Suppose we need the volume per atom of WMoS4 (P-6m2) to be 16.51 Å³, within 0.02 Å³. We find the strain along [11-20] under uniaxial stress that achieves this by calculating with PET-OMAD-S+D3(BJ) in UPET at one setting after another. Runs were not possible at arbitrary settings. We could use -2, -1, 0, +1 and +2 % and no others.

Our first calculation is at 0 %. The result is 16.40 Å³.

The result so far is too low. Since stretching a crystal usually gives it more volume, the next setting should lie on the side that corrects this, so we ran +2 %, which gave 16.60 Å³.

A straight line through the last two runs reaches the target at about +1.1 %. The nearest available setting is +1 %, which gives 16.50 Å³.

This result meets the target within the tolerance, so we stopped the search at this point.